We want the biaxial strain in the (001) plane at which Ga2CdSe4 (I-4) has a band gap of 2.41 eV, give or take 0.01 eV, and find it with mBJ in VASP. The crystal structures were relaxed beforehand with r2SCAN. We can run calculations at 0, +1.5, +3 and +4.5 % and at no other settings.

We start at 0 %, which gives 2.55 eV.

The first run used the setting at one end of the range, and its value came out too high. That leaves only the settings on one side, so +3 % is tried next. It gives 2.41 eV. This meets the target of 2.41 eV within the tolerance, so no further runs are needed.